Which biaxial strain in the (0001) plane brings BiSbTe2S (R3m) to the set in-plane stress

The question is at which biaxial strain in the (0001) plane the in-plane stress of BiSbTe2S (R3m) comes to −0.715 GPa, within 0.200 GPa. It is settled by LDA calculations run in SIESTA. The settings open to us are limited to -2, -1, +1 and +2 %.

At −2 % the result is −1.773 GPa.

Next run: −1 %, chosen because the value is too low and more stretching needs more tensile stress. It gives −0.852 GPa. This is within the tolerance, so the search ends.